### KHF2 (I4/mcm): finding the right pressure for a target minimum direct gap

We want the minimum direct gap of KHF2 (I4/mcm) at 13.987 eV, within 0.050 eV, and need the pressure that gets us there. Method: GLLB-SC, program: GPAW. Structures come from an earlier relaxation with PBEsol. The available settings are limited to 0, 4, 8 and 16 GPa, and the answer must be sought among these.

First run at 4 GPa: 13.701 eV. Below target. A second run at 16 GPa should show the direction. It gives 14.373 eV. From a straight line through the two latest results, the target should be near 9.1 GPa. At 8 GPa, the closest option, the result is 13.980 eV. That is within the tolerance, so the search stops here after three runs.